# Matching a target maximum zone-centre phonon frequency without LO shift within a set of crystals that contain zinc

The task is to find, among 11 crystals that contain zinc, a crystal with a maximum zone-centre phonon frequency without LO shift of 215.7 cm⁻¹, within 10.0 cm⁻¹. Each candidate is calculated in turn with PET-OMat-S in UPET 0.3.1. Earlier calculations give the mean nearest-neighbour distance of each candidate, listed below.

| candidate | mean nearest-neighbour distance (Å) |
|---|---|
| ScZn3Ag4 (Im-3m) | 2.828 |
| LaTaZn2N4 (I-4m2) | 2.178 |
| MgZn5Bi4 (P-42m) | 2.854 |
| Na2ZnGe (F-43m) | 2.954 |
| CsYZn8 (C2/m) | 2.750 |
| Zn3TeS2 (P3m1) | 2.404 |
| Zn4Hg4SeS7 (P3m1) | 2.451 |
| MgZnO2 (P-6m2) | 2.030 |
| ZnAu2SnTe4 (I-42m) | 2.740 |
| Zn8Te3SeS4 (P3m1) | 2.428 |
| ZnAl3Pd12 (P4/mmm) | 2.747 |

In earlier results for crystals that contain zinc, mean nearest-neighbour distance and maximum zone-centre phonon frequency without LO shift mostly move in opposite directions: a larger mean nearest-neighbour distance tends to mean a lower maximum zone-centre phonon frequency without LO shift. For Na2ZnGe, the first candidate, we obtain 200.9 cm⁻¹. With the result below the target, the next choice is MgZn5Bi4, which has a smaller mean nearest-neighbour distance of 2.854 Å. Its result is 192.7 cm⁻¹. The rule of thumb does not hold for MgZn5Bi4, whose result moved away from the target. Other factors besides the mean nearest-neighbour distance matter, so we carry on. Since the result is below the target, we pick a crystal with a smaller mean nearest-neighbour distance, namely ScZn3Ag4 (2.828 Å). It gives 217.8 cm⁻¹. With this result within the tolerance, we have found our crystal after three runs in total.